### Screening crystals of space group P2_1/c that contain selenium for a target density

Among 12 crystals of space group P2_1/c that contain selenium, we look for one with a density within 0.20 g/cm³ of 5.07 g/cm³. Calculations with PET-OMAD-S in UPET are run for one candidate at a time. The mean atomic mass of every candidate is already known and is listed below.

| candidate | mean atomic mass (u) |
|---|---|
| SiPb2Se4 | 108.34 |
| WSe3 | 105.19 |
| CsBSe3 | 76.13 |
| HfSe2 | 112.14 |
| PdSeS | 72.48 |
| RuPSe | 70.34 |
| RbBSe3 | 66.64 |
| GeSe2O6 | 36.29 |
| Pt5Se4 | 143.48 |
| TaInSe2S2 | 86.31 |
| MgBeSe4 | 58.20 |
| CsGaSe3 | 87.91 |

The choice is guided by earlier results for crystals of space group P2_1/c that contain selenium, in which a higher mean atomic mass mostly comes with a higher density.

For the first candidate, GeSe2O6, the calculation gives 4.32 g/cm³. To bring the value up, we pick a crystal whose mean atomic mass is higher: MgBeSe4, at 58.20 u. The result is 5.03 g/cm³. This crystal meets the target of 5.07 g/cm³ within the tolerance, so it is the one we wanted.